To find a band gap of 0.65 eV, within 0.10 eV, among 9 crystals that contain gallium, I ran PBEsol calculations in Quantum ESPRESSO 7.5 for one candidate after another. The geometries used here come from an earlier relaxation with PBE.

Below, the candidates are listed with their mean atomic mass, known in advance.

```
candidate          mean atomic mass (u)
Ga2AsP (P3m1)                      61.3
Ga2In3As5 (I-4m2)                  85.9
ScAl2GaN4 (Cm)                     28.1
Ga2InP3 (Imm2)                     57.9
ZnGaAgAs2 (P2/m)                   78.6
Al5GaN6 (R3)                       24.1
GaInP2 (P-4m2)                     61.6
GaIn3P4 (R3m)                      67.3
Ga2O3 (R-3c)                       37.5
```

Among crystals that contain gallium, a higher mean atomic mass has generally gone together with a smaller band gap in earlier results. The selection here is guided accordingly.

For the first candidate, ZnGaAgAs2, the band gap comes out as 0.00 eV.

Since the result is below the target, I chose a crystal with a lower mean atomic mass, namely GaIn3P4 (67.3 u), which gave 0.30 eV.

A linear estimate from the last two results points to a mean atomic mass near 54.1 u. The closest remaining candidate is Ga2InP3, at 57.9 u, which gives 0.94 eV.

Draw a straight line through the last two points. It reaches the target at a mean atomic mass of roughly 62.2 u. GaInP2, at 61.6 u, is the closest match left. It gives 0.66 eV.

That matches the target of 0.65 eV, so this crystal is the one looked for.